Determination of the pressure at which ZrTeH2O6 (R-3) attains a given band gap

At what pressure does the band gap of ZrTeH2O6 (R-3) come to 5.36 eV? A result within 0.03 eV is accepted, and each run is made with GLLB-SC in GPAW. The crystal structures had been relaxed with r2SCAN before these calculations were made. Only a limited set of settings is available for the calculations, namely 0, 4, 8 and 16 GPa.

A starting value of 5.20 eV is obtained at 0 GPa. At the first setting, which lies at one end of those available, the value is too low. It follows that the next candidate is 8 GPa. This run gives 5.47 eV. From a linear estimate based on the last two results, the target should be reached near 4.7 GPa. The run is therefore made at 4 GPa, the closest setting available, and 5.34 eV is obtained. This is within the tolerance, and the search is ended.